For ZrS2 (single layer), the strain along a shortest lattice vector under uniaxial stress is sought at which the electron affinity equals 4.467 eV to within 0.005 eV. The runs were made in GPAW with PBE0@PBE. Relaxation of the crystal structures was carried out earlier with PBE. For this question, results can be obtained at -1.5, -0.75, 0, +0.75 and +1.5 % only.

A first run was made at 0 %, giving 4.479 eV. A second run at +1.5 % was needed, because the value was too high and one run alone gives no direction. It yielded 4.453 eV. Drawing a straight line through the last two results gives about +0.69 % for the target. At +0.75 %, the nearest setting available, 4.466 eV was found. The tolerance is met, so the search is ended here.